**Tuning the transverse strain of BN (P6_3/mmc) by strain along [1-100] under uniaxial stress**

The question is which strain along [1-100] under uniaxial stress brings the transverse strain of BN (P6_3/mmc) to 0.228 %, with a tolerance of 0.060 %. It is answered with GFN1-xTB calculations in tblite 0.8.0. Results can be obtained for -3, -1.5, +1.5 and +3 %, and for no setting in between or beyond.

A first run at −3 % yields 0.646 %. The value so far is too high. Since a crystal that is stretched in one direction usually shrinks across it, the next setting is +1.5 %, which gives −0.218 %. Fitting a straight line to the last two results puts the target near −0.8 %. The run is made at −1.5 %, the nearest available setting, giving 0.230 %. The value falls inside the tolerance, which ends the search.